# Choosing the pressure for a set lattice parameter c in GeSb2Te2Se2 (R-3m)

This search looks for the pressure that gives GeSb2Te2Se2 (R-3m) a lattice parameter c of 38.011 Å ± 0.040 Å. The runs are made with MACE-MPA-0 in MACE 0.3.16. The available settings are limited to 0, 0.5, 1 and 2 GPa.

The first run, at 0 GPa, gives 38.218 Å.

So far the value is too high. It is known that pressure usually shortens the lattice parameters. This points to 0.5 GPa as the next setting. The result is 37.994 Å.

This lies within the tolerance. The search ends after two runs.